The task is to find, among 13 crystals of space group P-3m1, one whose elastic constant C12 is 18 GPa, within 4 GPa. I calculate candidates one by one with r2SCAN+rVV10 in the unnamed code.

We already have the volume per atom for every candidate from earlier calculations. They are:

<table>
<tr><th>candidate</th><th>volume per atom (Å³)</th></tr>
<tr><td>VCrTe4</td><td>25.854</td></tr>
<tr><td>NiH2O2</td><td>7.491</td></tr>
<tr><td>SnPb2I6</td><td>41.769</td></tr>
<tr><td>YGa2N3</td><td>11.036</td></tr>
<tr><td>AlGaCu2O4</td><td>10.302</td></tr>
<tr><td>CaPb3I8</td><td>41.922</td></tr>
<tr><td>Ga2SeS</td><td>23.056</td></tr>
<tr><td>MgH2O2</td><td>7.844</td></tr>
<tr><td>In2SeS</td><td>27.946</td></tr>
<tr><td>Sc4GeTe7</td><td>29.455</td></tr>
<tr><td>AlInCu2O4</td><td>11.642</td></tr>
<tr><td>YIn2N3</td><td>13.166</td></tr>
<tr><td>MnGa2S4</td><td>20.578</td></tr>
</table>

Among crystals of space group P-3m1, a larger volume per atom mostly goes with a lower elastic constant C12, according to earlier results. That guides which candidate I try.

1. The first candidate is Ga2SeS, with an elastic constant C12 of 30 GPa.
2. That is too high, so I take a crystal with a larger volume per atom next: VCrTe4, whose volume per atom is 25.854 Å³. It gives 60 GPa.
3. With VCrTe4, the result gets worse instead of better, so the volume per atom does not settle everything. Since the result lies above the target, I pick SnPb2I6, whose volume per atom is larger at 41.769 Å³. It gives 9 GPa.
4. The result falls short, so a crystal with a smaller volume per atom comes next. For Sc4GeTe7 (29.455 Å³) I get 20 GPa.

This lies within the tolerance, so the search ends with this crystal after four runs.